We seek the biaxial strain in the (0001) plane that brings the strain normal to the plane of ZnCdSeS (P3m1) to 0.64 %. The tolerance is 0.08 %. Calculations use PBEsol in SIESTA. Calculations are available only at -1, -0.5, +0.5 and +1 %.

We start at −1 %. This gives 0.80 %. The current result is too high. It is known that a crystal that is stretched in a plane usually gets thinner across it. The search therefore moves to +0.5 %, which gives −0.40 %.

The results at −1 % and +0.5 % lie on either side of the target. A run at −0.5 % gives 0.40 %. Between the neighbouring settings −1 % and −0.5 %, the result passes through the target of 0.64 %. Neither setting is within the tolerance. The nearest result is 0.80 % at −1 %. By linear interpolation, the target would be reached at about −0.80 %.